Among 11 crystals of space group R3 that contain oxygen, one with a band gap of 4.079 eV, within 0.100 eV, is wanted. Calculations with G0W0@PBE in VASP 6.6.1 treat one candidate at a time. A separate relaxation with LDA supplied the crystal structures.

For each candidate, the mean atomic mass is known in advance, as listed below.

\begin{tabular}{lr}
\hline
candidate & mean atomic mass (u) \\
\hline
NaLiTaNbO6 & 39.98 \\
YAl3O6 & 26.58 \\
MgZnSn2O6 & 42.31 \\
Al2GaInO6 & 33.45 \\
ScAlGaInO6 & 35.25 \\
MgZnGe2O6 & 33.09 \\
YScAl2O6 & 28.38 \\
AlGa2InO6 & 37.72 \\
AlGa3O6 & 33.21 \\
Al3GaO6 & 24.67 \\
MgZnSi2O6 & 24.18 \\
\hline
\end{tabular}

Among crystals of space group R3 that contain oxygen, a higher mean atomic mass has in earlier results mostly gone together with a smaller band gap. The search draws on this tendency.

The search starts with Al3GaO6. The result is 7.804 eV.

The value lies above the target. A higher mean atomic mass is called for, and MgZnSn2O6, at 42.31 u, gives 3.884 eV.

Through the two latest results we draw a straight line, which meets the target near a mean atomic mass of 41.43 u. We take NaLiTaNbO6, with 39.98 u, and obtain 4.752 eV.

The search ends without a match. On the results so far and the rule that guided the search, the wanted crystal should have a mean atomic mass between 39.98 u and 42.31 u. None of the untried candidates lies in that range. The closest result was that of MgZnSn2O6, at 3.884 eV.